**Controlling the volume per atom of WMoO6 (P4mm) with the biaxial strain in the (001) plane: a worked exercise**

We want the biaxial strain in the (001) plane at which WMoO6 (P4mm) has a volume per atom of 13.81 Å³. A deviation of up to 0.03 Å³ is acceptable. The calculations use PBEsol in GPAW 26.7.0. The calculations are limited to the settings -2, -1, 0, +1 and +2 %.

Start with a run at 0 %. This gives 13.91 Å³. Physics helps here: stretching a crystal usually gives it more volume. The current value is too high. So we move to -2 %. Its result is 13.70 Å³. The linear estimate is -1.0 %. Of the available settings, -1 % is nearest. It yields 13.79 Å³. The tolerance is met. The search took three runs.

The table that follows repeats each run described above. The runs are given in the order in which they were made.

```
strain (%)  volume per atom (Å³)
0                          13.91
-2                         13.70
-1                         13.79
```